# Screening crystals of space group Immm for a target density

This search covers 12 crystals of space group Immm. The target is a density of 6.512 g/cm³, within 0.300 g/cm³. PBEsol calculations in VASP 6.6.1 are run for one candidate at a time.

Each candidate's mean atomic mass is already known. The table below shows these values.

```
candidate	mean atomic mass (u)
ZrTa2C3	82
NaLiCu2O2	32
V2NiSi6	37
Ti2NbWO8	42
TiTaGe2	94
Ni2Au	105
Ti4TaN5	44
Na9SbP2	33
Sr2CuSO2	50
Hf2GeO6	58
MgHg2TeSe2	119
AlRu3	83
```

The choice of candidates follows a trend seen in earlier results for crystals of space group Immm. In these, a higher mean atomic mass usually comes with a higher density. The search begins with Ni2Au, which gives a density of 13.786 g/cm³. Too high, so we move to a lower mean atomic mass. The candidate is Ti2NbWO8, at 42 u. The calculation yields 6.359 g/cm³. This crystal fulfils the target of 6.512 g/cm³. The search is complete.